Using UPET at the PET-MAD-S 1.6 level, we searched for the biaxial strain in the (0001) plane giving ZnCdTe2 (P3m1) a strain normal to the plane of −0.69 %, within 0.07 %. The settings open to us are limited to -1, -0.5, +0.5 and +1 %.

Starting at −0.5 %, we obtain 0.34 %.

So far the result is too high, and a crystal that is stretched in a plane usually gets thinner across it. That points to +1 %, which gives −0.67 %. Close enough to −0.69 %, so the search is complete.